Among 16 crystals of space group Cm, I search for an effective electron mass of 0.437 mₑ within 0.010 mₑ, using GLLB-SC in GPAW 26.7.0 for one candidate after another. Before these calculations, the structures were relaxed with PBEsol.

Earlier calculations provide the minimum direct gap for each candidate, as follows.

```
candidate    minimum direct gap (eV)
Zn3CdHgTe5                     1.209
MgZn2Be2O5                     4.563
HfSn3Se2S6                     1.185
MgCd2HgSe4                     1.541
Hg3PbTe2Se2                    0.873
Zn3CdTe4                       1.752
Zr2SiGe3N8                     2.174
Cd3PbTe2Se2                    2.001
SiGeN2O                        5.869
Zn3Cd3Te5S                     1.348
Ga2InN3                        1.555
Zn3PbTe2Se2                    1.899
Cd3TeSeS                       1.291
ZnCd3Se4                       1.569
Si5SnC6                        2.194
Ga2AsP                         1.647
```

For crystals of space group Cm, a larger minimum direct gap has mostly gone with a larger effective electron mass in earlier results, and this guided my choice.

The first candidate is Hg3PbTe2Se2, with an effective electron mass of 0.160 mₑ.

Since the value is below the target, I choose Si5SnC6, whose minimum direct gap is larger at 2.194 eV. Its result is 0.315 mₑ.

To bring the value up, I pick MgZn2Be2O5, with a larger minimum direct gap (4.563 eV), and get 0.434 mₑ.

So this crystal is the one I was looking for, found after three runs.